At what pressure does the density of VPtTe4 (P2/m) reach 9.42 g/cm³, within 0.05 g/cm³? To be settled by PBEsol calculations in GPAW. Only 0, 2, 4, 6 and 8 GPa can be run, and nothing else is available.

Run 1, at 4 GPa, gives 9.02 g/cm³. The result is too low, and pressure raises the density. Moved to 8 GPa accordingly, which gives 9.44 g/cm³. This is close enough to 9.42 g/cm³, so the search ends here, after two runs.